### A crystal with a chosen volume per atom, picked from crystals that contain mercury

Target: a volume per atom of 36.9 Å³, within 0.7 Å³. Candidates: 8 crystals that contain mercury. Each is calculated in turn with PBE in VASP.

Known mean atomic mass for each candidate:

```json
[
  {"candidate": "Zn2Cr7Al2Hg4 (Fd-3m)", "mean atomic mass (u)": 90.07},
  {"candidate": "Mg2HgO3 (Cm)", "mean atomic mass (u)": 49.53},
  {"candidate": "Ag3Hg3Sn2 (Pmm2)", "mean atomic mass (u)": 145.35},
  {"candidate": "Cd4HgS5 (R3m)", "mean atomic mass (u)": 81.05},
  {"candidate": "MgHg3Te2S2 (P3m1)", "mean atomic mass (u)": 118.17},
  {"candidate": "Ni4Hg3Sn3 (P2/m)", "mean atomic mass (u)": 119.27},
  {"candidate": "CdHg4Te5 (I-4m2)", "mean atomic mass (u)": 155.28},
  {"candidate": "Zn2Cd3HgTe6 (Cm)", "mean atomic mass (u)": 119.51}
]
```

The choice follows a trend seen in earlier results for crystals that contain mercury. There, a higher mean atomic mass mostly means a larger volume per atom.

The search starts with Cd4HgS5. The result is 26.3 Å³. The result is below the target. Zn2Cd3HgTe6 has a higher mean atomic mass (119.51 u) and is tried next. It gives 34.0 Å³. A straight line through the last two points meets the target near a mean atomic mass of 133.99 u. Among those left, Ag3Hg3Sn2 is nearest with 145.35 u. Its result is 23.2 Å³. The rule of thumb fails for Ag3Hg3Sn2. Its result lies further from the target. Other things than the mean atomic mass matter too. Search continues. Since the value is too low, we pick CdHg4Te5, whose mean atomic mass is higher at 155.28 u. The calculation gives 36.8 Å³. That matches 36.9 Å³. Search done after four runs.